## Adjusting the density of Zr3Hf3N4 (Cm) by share of Hf replaced by Ti

Using PBEsol in VASP 6.6.1, we look for the share of Hf replaced by Ti at which Zr3Hf3N4 (Cm) reaches a density of 7.61 g/cm³, allowing a deviation of 0.20 g/cm³. We cannot choose the setting freely, because runs are possible only at 0, 33.3, 66.7 and 100 %.

The search begins at 0 %, where the value is 10.33 g/cm³. Since the first run, made at the end of the range, gave a value that was too high, every setting that could lower it lies on the same side. We take 33.3 % next and find 9.03 g/cm³. The linear estimate from the last two runs is about 70 %. The nearest available setting is 66.7 %, and there the value is 7.66 g/cm³. This result is close enough to the target of 7.61 g/cm³, and the search stops after three runs.

All of the runs discussed so far are collected in the following table in the order they were carried out.

\begin{tabular}{lr}
\hline
share replaced (\%) & density (g/cm³) \\
\hline
0 & 10.33 \\
33.3 & 9.03 \\
66.7 & 7.66 \\
\hline
\end{tabular}